Matching the density of GaInN2 (P-4m2) to a target through the biaxial strain in the (110) plane

At which biaxial strain in the (110) plane does the density of GaInN2 (P-4m2) reach 6.563 g/cm³, within 0.009 g/cm³? Calculations with SevenNet-l3i5+D3(BJ) in SevenNet answer this. The calculations are limited to -2, -1, 0, +1 and +2 %.

At 0 %, the starting value is 6.516 g/cm³.
With the value too low and given that stretching a crystal usually lowers its density, the search continues at -2 %: 6.618 g/cm³.
From a straight line through the last two runs, the estimate is -0.9 %. The run at -1 %, nearest to it, gives 6.564 g/cm³.
The result is within tolerance, which ends the search after three runs.